A screen of crystals of space group C222 for a chosen formation energy

Among 10 crystals of space group C222, we look for a formation energy of −0.53 eV/atom. A deviation of up to 0.10 eV/atom is accepted. Candidates are calculated one by one with PBE, using Quantum ESPRESSO 7.5.

We already know the volume per atom of every candidate from earlier calculations. Here they are.

```
candidate    volume per atom (Å³)
TiC2O6                      11.61
Ti3NbO8                     12.11
Ga2Sb4As4PN                 25.79
Ti3VO8                      11.49
ZrHf3O8                     14.27
Ta2NbSi6                    14.67
Ge2SnO6                     18.79
Zn6Te4SeS                   26.77
TiV2WGe8                    15.41
Ti3TaO8                     12.13
```

Earlier results for crystals of space group C222 give a useful rule. A larger volume per atom mostly comes with a higher formation energy. So the volume per atom guides the choice. For TiV2WGe8, the first candidate, the formation energy is −0.12 eV/atom. Too high. We move to a smaller volume per atom and pick ZrHf3O8, whose volume per atom is 14.27 Å³. This gives −3.47 eV/atom. A straight line through the last two results puts the target at a volume per atom of about 15.27 Å³. Of the remaining candidates, Ta2NbSi6 comes nearest (14.67 Å³). It gives −0.50 eV/atom. So the search ends with this crystal, close enough to −0.53 eV/atom.